### Selection of a crystal of prescribed formation energy from crystals that contain scandium

We search 9 crystals that contain scandium for one with a formation energy of -0.5889 eV/atom within 0.0400 eV/atom, calculating formation energy with PET-OMAD-S in UPET for one candidate at a time.

For guidance, the already known mean atomic mass of the candidates is tabulated below.

| candidate | structure | mean atomic mass (u) |
|---|---|---|
| ScNbSi4 | F222 | 41.70 |
| Sc4Al2GaInN8 | P2/m | 33.15 |
| Sc2InC | P6_3/mmc | 54.19 |
| ScTaGa2Si2 | C2 | 70.25 |
| YSc3S4 | Pm-3m | 44.00 |
| YSc2 | R-3m | 59.61 |
| ScBN2 | R3 | 20.95 |
| ScH2Cl | P6/mmm | 20.61 |
| YScInN3 | Cmmm | 48.45 |

Earlier results for crystals that contain scandium show that a higher mean atomic mass mostly accompanies a higher formation energy. This trend guides the choice of candidates.

1. Starting with ScH2Cl, the formation energy is -1.0402 eV/atom.
2. The last value lies below the target. Moving to a higher mean atomic mass, Sc4Al2GaInN8 (33.15 u) is calculated, and -1.2721 eV/atom is obtained.
3. Contrary to the rule, the result for Sc4Al2GaInN8 is further from the target. Mean atomic mass therefore does not fully control the result. A higher mean atomic mass is needed, and Sc2InC (54.19 u) is calculated next, returning -0.5990 eV/atom.

With this result, the crystal matching the target of -0.5889 eV/atom is found.